Sought is the biaxial strain in the (001) plane that brings the volume per atom of Zr2ZnAl2Ni (C2/m) to 16.250 Å³, to within 0.030 Å³, as calculated with PET-OMAD-S in UPET 0.3.1. The setting must be one of -3, -2, -1 and 0 %, as no other runs are possible.

The first run, at -3 %, gives 15.889 Å³. The value so far is too low. Since stretching a crystal usually gives it more volume, the next setting is -2 %, which gives 16.084 Å³. From the last two runs, a linear estimate gives about -1.1 %. Of the settings available, -1 % is nearest: 16.253 Å³. That result is close enough to the target of 16.250 Å³, and the search stops after three runs.